This memo covers a search through 16 crystals that contain chlorine for a band gap of 1.206 eV, with a tolerance of 0.200 eV. I run vdW-DF-cx calculations in SIESTA 5.4.2 on one candidate at a time.

For each candidate, the volume per atom is known from earlier calculations:

| candidate | structure | volume per atom (Å³) |
|---|---|---|
| Ti2Br3Cl5 | P1 | 26.524 |
| Cs2AgSbCl6 | Fm-3m | 30.359 |
| Cs2NaLaCl6 | P4/mmm | 34.411 |
| PdCl2 | R-3m | 20.092 |
| KCdCl3 | cubic perovskite | 27.303 |
| Rb2TiCl6 | Fm-3m | 26.769 |
| SnBN2Cl | I-4m2 | 13.813 |
| CsRbCl2 | P4/mmm | 31.009 |
| CoCl2 | CdI2 type | 18.826 |
| K2PtCl4 | P4/mmm | 27.370 |
| Mn2SbCl | P4mm | 21.811 |
| KAlNCl | R3m | 25.927 |
| SnCl2 | fluorite | 26.770 |
| ZrPCl | P-4m2 | 21.206 |
| MgCl2 | CdI2 type | 22.571 |
| Cs2InAgCl6 | Fm-3m | 28.751 |

My choice follows a trend from earlier results for crystals that contain chlorine: a larger volume per atom mostly means a larger band gap.

1. The first candidate is CsRbCl2, with a band gap of 5.311 eV.
2. That is too high, so the next candidate should have a smaller volume per atom. I chose CoCl2, whose volume per atom is 18.826 Å³. It gives 0.000 eV.
3. A straight line through the last two points gives a target volume per atom of roughly 21.592 Å³. Among those left, Mn2SbCl is closest at 21.811 Å³, and its result is 0.000 eV.
4. Below the target, so next comes KAlNCl, whose volume per atom is larger at 25.927 Å³. It gives 0.000 eV.
5. That is too low, so the next candidate should have a larger volume per atom. I chose Cs2AgSbCl6, whose volume per atom is 30.359 Å³. It gives 1.256 eV.

That is within tolerance of the target, so this is the crystal the search was for.